Among 11 crystals of space group Cm, a crystal with a Debye temperature of 402.46 K, within 10.00 K, was sought. Candidates were calculated one after another using PET-OMat-S in UPET.

The table below gives the known mean atomic mass of each candidate.

| candidate | mean atomic mass (u) |
|---|---|
| Si2Ge2PbC | 70.1 |
| Cd6Te3SeS2 | 100.0 |
| Hf2TaNbWC5 | 87.5 |
| Ge3C | 57.5 |
| Nb3CrC2N2 | 47.8 |
| Pd3Sn2Sb2 | 114.3 |
| Al3In2Sb3As2 | 82.6 |
| AlIn3Bi2As2 | 117.4 |
| GaIn2As2N | 77.2 |
| Ge3Sn2Te4Se | 104.5 |
| Cd2Hg3Te4Se | 141.6 |

In earlier results for crystals of space group Cm, a lower Debye temperature was mostly found where the mean atomic mass was higher. This trend guided the search.

The first calculation, for AlIn3Bi2As2, gave 194.86 K. The result was below the target, so the next candidate had a lower mean atomic mass. This was Al3In2Sb3As2 (82.6 u), which gave 253.63 K. The value was too low. The search moved to a lower mean atomic mass with Ge3C (57.5 u), which gave 400.00 K. This crystal was within the tolerance of the target, and the search ended after three runs.